## Determination of the pressure at which K2Se (antifluorite) reaches a target mean nearest-neighbour distance

This search determines the pressure that brings the mean nearest-neighbour distance of K2Se (antifluorite) to 3.138 Å, within 0.009 Å. Calculations use PBEsol and are performed in CP2K 2026.2. Runs are available only at the following settings: 0, 1, 2 and 4 GPa.

Run 1, at 0 GPa: 3.307 Å.

As pressure usually brings the atoms closer together, a value that is too high indicates on which side to continue. The next run uses 2 GPa and yields 3.204 Å.

Assuming a linear dependence between the last two runs gives 3.3 GPa. The closest setting available, 4 GPa, yields 3.132 Å.

This meets the target within the tolerance, which concludes the search.